The question here is at which biaxial strain in the (001) plane the mean nearest-neighbour distance of MnCdTe2 (Cm) reaches 2.7725 Å, within 0.0010 Å. We answer it with SevenNet-0 calculations in SevenNet. The available settings for this search are -2, -1, 0, +1 and +2 %, so the answer has to be taken from these alone.

We begin at +1 %, which yields 2.7794 Å. With the value too high, the choice of the next setting follows from the fact that stretching a crystal usually moves its atoms apart. Accordingly, 0 % is tried next, and it yields 2.7719 Å. The result is close enough to the target of 2.7725 Å, and the search stops after two runs. If the runs are interpolated, 2.7725 Å itself corresponds to roughly +0.08 %.